For Sr2SeS (P4/mmm), the thickness of a film with (110) faces is varied until the electron affinity equals 1.69 eV within 0.01 eV. Each run uses r2SCAN in VASP. For this search, runs are limited to 6.2, 9.3, 12.4 and 15.5 Å.

Run 1 is made at 9.3 Å. Result: 1.84 eV. Since the value is too high and its dependence on the setting is not yet known, a second run is made at 15.5 Å. It gives 1.96 eV. Wrong direction. The next setting, 6.2 Å, lies on the opposite side and yields 1.69 eV. The result matches 1.69 eV within the tolerance. The search ends here.